Task: find the biaxial strain in the (0001) plane at which GaPO4 (P3_121) has a strain normal to the plane of -0.62 %, give or take 0.10 %. Each run uses PBE in VASP 6.6.1. Calculations can be run at -2.4, -1.2, +1.2 and +2.4 %, and at no other setting.

Run one, at -1.2 %, returns 0.60 %. The current value is too high. It is known that a crystal that is stretched in a plane usually gets thinner across it. This points towards +2.4 %, which gives -1.25 %. A linear estimate from the last two points puts the target near +1.2 %. We run at +1.2 %, the closest setting on offer, and get -0.61 %. That is close enough to -0.62 %. The search stops after three runs.

The runs above are summarised in the table that follows, in the order in which they were made.

```
strain (%)	normal strain (%)
-1.2	0.60
2.4	-1.25
1.2	-0.61
```